## Search over share of Mo replaced by W for the wanted density of Mo (bcc)

We want the share of Mo replaced by W at which the density of Mo (bcc) comes to 17.095 g/cm³, give or take 0.500 g/cm³, and we are finding it with SG4 in VASP 6.6.1. Runs are only possible at 0, 25, 50, 75 and 100 %.

Starting from 50 %, we get 14.927 g/cm³.

Too low so far. To see which way the value moves, we ran a second point at 75 % and got 17.167 g/cm³.

This meets the target of 17.095 g/cm³ within the tolerance, and the search is finished.